Finding the wanted maximum zone-centre phonon frequency without LO shift among crystals of space group P3m1

You want to know which of 12 crystals of space group P3m1 comes to a maximum zone-centre phonon frequency without LO shift of 744.70 cm⁻¹, give or take 20.00 cm⁻¹. I work through them one at a time with SevenNet-0 in SevenNet 0.13.0. Earlier calculations give the volume per atom for each candidate, listed below.

```
candidate	volume per atom (Å³)
Fe8W3Mo	12.162
In2Co2NiAu	15.181
Ti2CoNi2Si4	13.816
Hg2BiI	35.658
Mg2Zn2SeS3	22.540
MgCo7O8	12.235
Al2GaNi2	13.857
KTlSnF6	17.457
Mg2Zn3Cd3O8	14.007
CuAgSn2	21.554
AlB3P2N2	9.942
ZrHfTiO6	10.578
```

Earlier results for crystals of space group P3m1 show that those with a larger volume per atom mostly have a lower maximum zone-centre phonon frequency without LO shift, and I use that to guide the choice.

1. First comes Fe8W3Mo. Its maximum zone-centre phonon frequency without LO shift is 421.12 cm⁻¹.
2. Too low, so I move to a smaller volume per atom. AlB3P2N2 has 9.942 Å³ and comes out at 871.45 cm⁻¹.
3. A linear estimate places the target at a volume per atom near 10.567 Å³. Among the remaining crystals, ZrHfTiO6 with 10.578 Å³ is closest. It gives 615.36 cm⁻¹.

I have no untried candidate left in the range that matters. The data and the search rule put the volume per atom of the wanted crystal between 9.942 Å³ and 10.578 Å³, yet every remaining crystal lies outside that window. AlB3P2N2 comes closest with 871.45 cm⁻¹.